In this part I wanted to find out at which strain along [001] under uniaxial stress the volume per atom of Cs2SrV4O12 (P4/mmm) reaches 19.532 Å³, within 0.030 Å³. To answer this I ran calculations with MACE-MPA-0+D3(BJ) in MACE 0.3.16. Runs were possible only at -3, -1.5, 0, +1.5 and +3 %, so I had to choose from these values.

My first run, at 0 %, gave 19.229 Å³.
Because stretching a crystal usually gives it more volume, and my value was too low, I tried +3 % next and obtained 19.518 Å³.
Because this result is within the tolerance of the target, I did not need any further runs.